### The lattice parameter a of MgGe2SnN4 (Cm) as a function of pressure

We search for the pressure that brings the lattice parameter a of MgGe2SnN4 (Cm) to 8.6341 Å within 0.0300 Å, using PBEsol in VASP 6.6.1. Runs are available at 0, 5, 10 and 20 GPa and at no other setting.

We start at 0 GPa and obtain 8.9291 Å. It is known that pressure usually shortens the lattice parameters. As the present result is too high, the search continues with 5 GPa and finds 8.7627 Å. The last two runs define a straight line that hits the target at about 8.9 GPa. We calculate at the nearest available setting, 10 GPa, which gives 8.6238 Å. This is within the tolerance, so the search ends.

The next table gives each run from the description above in its original order.

```
pressure (GPa)   a (Å)
0               8.9291
5               8.7627
10              8.6238
```